This search asks which of 11 crystals of space group P3m1 reaches a density of states near the Fermi level of 0.74 states/eV per atom, with a tolerance of 0.02 states/eV per atom. The calculations use r2SCAN+rVV10 in VASP 6.6.1 and treat the candidates one by one. It is important to know that the atomic positions and cell shapes came from an earlier relaxation with rVV10.

Before calculating anything, we collect the known mean atomic mass of every candidate in a table.

```
candidate   mean atomic mass (u)
Mo2SeS3                     61.2
TiC                         29.9
NbWTeSe3                   106.9
Si3Ge2SnC2                  46.5
TaC                         96.5
Si4Ge2PbC3                  50.1
NbSnTe4                    120.3
CdGe2SnO5                   50.7
SiC                         20.0
Si3Ge2PbC2                  57.6
SnC                         65.4
```

Earlier results for crystals of space group P3m1 show that those with a higher mean atomic mass mostly have a higher density of states near the Fermi level as well, and we can use this to guide our choice.

We begin with SiC, whose density of states near the Fermi level comes out as 0.16 states/eV per atom.

Since the result is too low, the next candidate should have a higher mean atomic mass. TaC, at 96.5 u, gives 0.63 states/eV per atom.

A linear estimate from the last two results gives a mean atomic mass of about 114.4 u. The closest remaining candidate is NbSnTe4, at 120.3 u. The result is 0.75 states/eV per atom.

That is close enough to 0.74 states/eV per atom, which makes this crystal the one we wanted. We needed three runs to find it.